This section describes a search among 14 films that contain oxygen for an electron affinity of 2.566 eV, allowing 0.200 eV. Candidates are calculated one at a time with PBEsol in VASP. For each candidate, the mean nearest-neighbour distance is already known from earlier calculations, and we list it below.

\begin{tabular}{lrrr}
\hline
candidate & crystal structure & film & mean nearest-neighbour distance (Å) \\
\hline
Zn2SiO4(010) & Pbam & 9.4 Å & 1.83 \\
TiO2(100) & I4\_1/amd & 5.7 Å & 1.86 \\
LaAlO3(11-20) & R-3c & 8.0 Å & 1.96 \\
RbO(100) & Immm & 12.5 Å & 2.12 \\
YIn3O6(0001) & – & 10 Å, Y at the surface & 2.10 \\
MgO(001) & rock salt & 12.6 Å & 2.10 \\
NaAgO(110) & I4/mmm & 6.6 Å & 2.13 \\
CuAgO(100) & P4\_322 & 13.2 Å & 1.90 \\
NbVO5(010) & Cm & 9.3 Å & 1.75 \\
TiSiO4(110) & Imm2 & 9.7 Å & 1.65 \\
SiO2(100) & Pna2\_1 & 5.1 Å & 1.62 \\
SnO2(001) & P4\_2/mnm & 8.0 Å & 2.01 \\
Zn2AgBO4(100) & I-42m & 11.8 Å & 1.70 \\
GaNO4(100) & I-4 & 4.5 Å & 1.42 \\
\hline
\end{tabular}

To guide the choice, we rely on earlier results for films that contain oxygen: in these, a larger mean nearest-neighbour distance is mostly found together with a smaller electron affinity. For GaNO4(100), the first candidate, the calculation yields 4.599 eV. The result lies above the target, and we therefore turn to a crystal with a larger mean nearest-neighbour distance: TiSiO4(110), whose mean nearest-neighbour distance is 1.65 Å. It gives 5.372 eV. Here the rule of thumb fails, since TiSiO4(110) lies further from the target than before. Other factors besides the mean nearest-neighbour distance play a part, and the search continues. Since the value is too high, we choose SnO2(001), which has a larger mean nearest-neighbour distance of 2.01 Å. The calculation yields 5.872 eV. For SnO2(001) the value has moved the wrong way, although the mean nearest-neighbour distance suggested otherwise. This is a reminder that the mean nearest-neighbour distance is only a rough guide, and the search continues. To bring the value down, the next candidate is NaAgO(110), with a larger mean nearest-neighbour distance, namely 2.13 Å. Its result is 2.434 eV. This value lies within the tolerance of the target, so this crystal is the one we were looking for.